The target is a minimum direct gap of 1.4 eV for Ag2S (Cmcm), to within 0.1 eV. Runs with PBE in SIESTA at different values of the thickness of a film with (010) faces are used to locate it. The available settings for this search are 3.7, 7.4, 11.1 and 14.8 Å, so the answer has to be taken from these alone.

The first run, at 7.4 Å, gives 2.0 eV. The first value is too high. A run at 3.7 Å is needed to establish the direction, and it gives 2.4 eV. That moved away from the target. We therefore go to the other side, to 11.1 Å, and obtain 1.6 eV. That moved in the right direction, though not far enough. Continuing to 14.8 Å gives 1.4 eV. This lies within the tolerance, which completes the search.